The question was which of 12 crystals that contain tantalum has a formation energy of −1.6445 eV/atom, within 0.0900 eV/atom. The formation energy had to be calculated with PBEsol in VASP for one candidate at a time. The following table gives the mean nearest-neighbour distance of the candidates, taken from earlier calculations.

```
candidate      structure  mean nearest-neighbour distance (Å)
TaNbSi2             Pmm2                               2.6464
TaNbP2                Cm                               2.5140
TaNb2N3              R32                               2.2121
TaVO4             P2_1/c                               1.9821
TaV2N3               R32                               2.0884
TaGe2BiO6           Amm2                               1.9220
HfTa2C3           I4/mmm                               2.2278
TaCrTe4             Cmmm                               2.6536
Ta2Nb2WMoC3N3         Cm                               2.1721
Ta2NbVO8            C222                               1.9935
TaRu2Sn          Heusler                               2.7359
Ta6AlSiC4          P-6m2                               2.2787
```

Earlier results for crystals that contain tantalum show that those with a larger mean nearest-neighbour distance mostly have a higher formation energy. I used this to guide the choice of candidates.

1. I began with TaRu2Sn, whose formation energy came out as −0.2555 eV/atom.
2. This value is too high. A smaller mean nearest-neighbour distance was called for, so I chose Ta6AlSiC4, at 2.2787 Å, which gave −0.6178 eV/atom.
3. As the value was too high, I moved to TaGe2BiO6, whose mean nearest-neighbour distance of 1.9220 Å is smaller. It gave −1.6791 eV/atom.

This crystal is therefore the one sought, found after three runs.